### Tuning the minimum direct gap of GaAlAs2 (P-4m2) through the shear strain between [100] and [001]

At what shear strain between [100] and [001] does the minimum direct gap of GaAlAs2 (P-4m2) come to 0.93 eV, within a tolerance of 0.01 eV? This is settled by calculations at the AM05 level in VASP 6.6.1. Calculations are, however, available only at 0, +1.8, +3.6 and +5.4 %, so the answer must be drawn from these settings alone.

A first calculation at 0 % produces 1.10 eV.

At the extreme setting tried first, the value came out too high. This leaves only the settings on one side of it, and of these +3.6 % is the next to be tried, yielding 0.93 eV. With the target met to within the tolerance, nothing further is required.